## Searching among crystals of space group Pm-3m for a chosen volume per atom

The question is which of 17 crystals of space group Pm-3m has a volume per atom of 31.2 Å³, to within 2.0 Å³. Candidates are calculated one after the other with PBE in the unnamed code.

The mean atomic mass of each candidate needs no new calculation. It is given in the table below.

```
candidate  mean atomic mass (u)
Rb3RhW                    108.6
Cs4I                      131.7
Sc4Mo                      55.2
ZrTi3N4                    36.4
Cr                         52.0
CrAl3N4                    23.6
Na4HF3                     18.7
Nb4Si                      79.9
P                          31.0
Ti4N3O                     31.2
Ga4O3                      46.7
ZrSi6                      37.1
Sb                        121.8
Sb6Se                     115.6
Sc6WS                      60.7
Na3FeSb                    49.3
TaRh3Si                   103.6
```

Earlier results for crystals of space group Pm-3m show that a higher mean atomic mass mostly goes with a larger volume per atom. This trend guides the choice of candidates.

The first candidate is Cr. Its volume per atom comes out as 12.8 Å³. This result is too low. A crystal with a higher mean atomic mass is taken next. This is Nb4Si, with a mean atomic mass of 79.9 u, and it gives 20.2 Å³. Fitting a straight line through the last two results points to a mean atomic mass of about 121.4 u. Sb is the closest candidate left, at 121.8 u, and gives 30.0 Å³. It meets the target of 31.2 Å³ within the tolerance. The search ends after three runs.